Matching a wanted minimum optical phonon frequency within crystals of space group Pm that contain silicon

Which of 9 crystals of space group Pm that contain silicon has a minimum optical phonon frequency of 101 cm⁻¹, within 3 cm⁻¹? We answer this one candidate at a time. Each calculation uses MACE-MPA-0 in MACE. Below, each candidate appears with its known mean atomic mass.

<table>
<tr><th>candidate</th><th>mean atomic mass (u)</th></tr>
<tr><td>CoNiRu2Si4</td><td>54.0</td></tr>
<tr><td>NiPdRu6Si4</td><td>73.7</td></tr>
<tr><td>HfPt7Si8</td><td>110.5</td></tr>
<tr><td>CoPdPt2Si2Ge2</td><td>94.6</td></tr>
<tr><td>Hf2SiGeO8</td><td>48.8</td></tr>
<tr><td>Ni3Pd2Pt3Si4</td><td>90.5</td></tr>
<tr><td>Co4Ni4Si5Ge3</td><td>51.8</td></tr>
<tr><td>NiPtIr2Si4</td><td>93.8</td></tr>
<tr><td>Si5Ge5Pb2</td><td>76.5</td></tr>
</table>

The choice rests on earlier results for crystals of space group Pm that contain silicon. There, a higher mean atomic mass mostly comes with a lower minimum optical phonon frequency.

The first calculation is for HfPt7Si8. It yields 32 cm⁻¹.

The value falls short of the target. We pick a lower mean atomic mass. Co4Ni4Si5Ge3 has 51.8 u and yields 112 cm⁻¹.

A straight line through the last two results puts the target at a mean atomic mass of about 59.9 u. Among those left, CoNiRu2Si4 comes nearest, at 54.0 u. It gives 117 cm⁻¹.

This result of CoNiRu2Si4 runs against the guide. So the mean atomic mass is not the only thing that counts. We go on with the search. Since the value exceeds the target, we turn to a crystal with a higher mean atomic mass, NiPdRu6Si4 (73.7 u). Its result is 99 cm⁻¹.

That is the crystal we wanted. The search took four runs.